Searching among crystals that contain platinum for a chosen volume per atom

The question here is which of 15 crystals that contain platinum has a volume per atom of 16.08 Å³, to within 0.40 Å³. I calculated the volume per atom of the candidates one after another with SevenNet-0, using SevenNet. The table below gives the known mean atomic mass of every candidate.

```
candidate,structure,mean atomic mass (u)
CoNi2PtSi8,Cm,49.7
Ni3PtGe4,Pmc2_1,82.7
Pt2Sn3,P6_3/mmc,149.3
Fe7CoPt8,Cmmm,125.7
PdPtTe2,P-3m1,139.2
CoPtAsI,P3m1,114.0
Lu4CdPt,F-43m,167.9
Cu5Pt3,P-6m2,112.9
VNiPt,Imm2,101.6
Fe3Co4Pd4Pt,Pmm2,85.3
Fe2NiPt,R-3m,91.4
CoPdPt2Si4,Pm,83.5
HfPt,CsCl type,186.8
MnNiPtRu,Pmmm,102.4
NiPtSiGe,Pmn2_1,88.6
```

The choice of candidates was guided by earlier results for crystals that contain platinum, in which a higher mean atomic mass was mostly accompanied by a larger volume per atom.

The search opened with MnNiPtRu, which yielded 13.19 Å³.

The result lies below the target, which calls for a higher mean atomic mass. I took PdPtTe2, at 139.2 u, and its calculation gave 22.37 Å³.

A linear estimate from the last two results places the target near a mean atomic mass of 114.0 u. The nearest remaining candidate is CoPtAsI, with 114.0 u, which gave 19.63 Å³.

That is too high. Moving to a lower mean atomic mass, I calculated Cu5Pt3, whose mean atomic mass is 112.9 u, and found 14.17 Å³.

The search did not yield a crystal with the target value of 16.08 Å³. From the trend in my results and the rule I followed, the mean atomic mass of such a crystal should lie between 112.9 u and 114.0 u, but no candidate that I have not yet computed falls there. The closest was Cu5Pt3, with 14.17 Å³.